I search 11 crystals that contain cadmium for a mean nearest-neighbour distance of 2.3031 Å, allowing 0.0300 Å. One candidate at a time, I compute the mean nearest-neighbour distance with LDA in VASP 6.6.1.

Known in advance is the mean atomic mass of each candidate, as follows.

```
candidate	mean atomic mass (u)
Mg2ZnCdO4 (P4/mmm)	36.30
LiCdAu2Rh4 (Pmmm)	115.62
Y2CdSe4 (spinel)	86.59
Zn2CdO3 (P3m1)	48.53
CsCd4As3 (P4/mmm)	100.91
CdHgO2 (P4/mmm)	86.25
VCd2AsO7 (Cm)	42.06
Cd4HgSeS4 (I-4m2)	85.74
MnCdTeSe (R-3m)	93.48
InCdAg (Fmmm)	111.70
Zn4CdS5 (I-4m2)	53.42
```

I choose using a trend from earlier results for crystals that contain cadmium: where the mean atomic mass is higher, the mean nearest-neighbour distance is mostly larger as well. The first candidate is Zn2CdO3. Its mean nearest-neighbour distance is 1.9705 Å. The value is too low, so the next candidate is Cd4HgSeS4, with a higher mean atomic mass of 85.74 u. It yields 2.5158 Å. The result is above the target. Next I try Zn4CdS5, whose mean atomic mass is lower (53.42 u), and obtain 2.3201 Å. With this I have found the crystal for the target of 2.3031 Å after three runs.